The task is to identify which of 13 crystals of the WC type reaches a mean nearest-neighbour distance of 2.901 Å within 0.030 Å. Calculations with MACE-MPA-0 in MACE treat one candidate at a time. The following table gives the known mean atomic mass of every candidate.

| candidate | mean atomic mass (u) |
|---|---|
| BeAl | 18.0 |
| BP | 20.9 |
| VC | 31.5 |
| CoPd | 82.7 |
| GaSb | 95.7 |
| ZrTe | 109.4 |
| TaC | 96.5 |
| MnFe | 55.4 |
| LiRh | 54.9 |
| ZrN | 52.6 |
| HfTe | 153.0 |
| CuAu | 130.3 |
| NbC | 52.5 |

Within crystals of the WC type, earlier results link a higher mean atomic mass to a larger mean nearest-neighbour distance in most cases. The candidates are chosen accordingly. The search starts with CuAu, whose mean nearest-neighbour distance comes out as 2.736 Å. This result is too low, so the next candidate has a higher mean atomic mass: HfTe, with 153.0 u. It gives 2.882 Å. This crystal fulfils the condition, which concludes the search.